Picking one of the films with (11-20) faces by its ionisation energy

We look for a crystal with an ionisation energy of 9.10 eV, within 0.10 eV. There are 13 films with (11-20) faces to choose from. Each candidate is calculated on its own, with PBE0@PBE in GPAW. We did not relax the structures with the same method. The relaxation was done before, with PBEsol. Earlier calculations provide one more number per candidate, the band gap. See the table.

| candidate | crystal structure | film | band gap (eV) |
|---|---|---|---|
| Ga3AlN4(11-20) | P3m1 | 7.9 Å | 3.93 |
| NaTaO3(11-20) | R3c | 11.0 Å | 5.53 |
| Ca2BrCl3(11-20) | P-6m2 | 4.7 Å | 6.72 |
| Mg2PCl(11-20) | P-6m2 | 9.0 Å | 3.35 |
| K4ZnAs2(11-20) | R-3m | 11.4 Å | 1.77 |
| AlInP2(11-20) | R3m | 6.0 Å | 1.88 |
| Zn2TeS(11-20) | R3m | 4.0 Å | 4.36 |
| Zn2SeS(11-20) | R3m | 5.8 Å | 3.87 |
| GaInS3(11-20) | R3c | 12.7 Å | 3.16 |
| Al3GaO6(11-20) | R-3 | 9.7 Å | 5.69 |
| AlGaSbP(11-20) | R3m | 8.2 Å | 2.07 |
| GaN(11-20) | wurtzite | 8.0 Å | 3.72 |
| Al2GaP3(11-20) | P3m1 | 7.7 Å | 2.64 |

For films with (11-20) faces, earlier results show that a larger band gap mostly goes with a higher ionisation energy. We use this to pick the next candidate.

For Al2GaP3(11-20), the first candidate, the ionisation energy is 6.43 eV. This falls short. We try Al3GaO6(11-20), with a larger band gap of 5.69 eV. It gives 9.11 eV. The search ends here, after two runs. This is the crystal we looked for.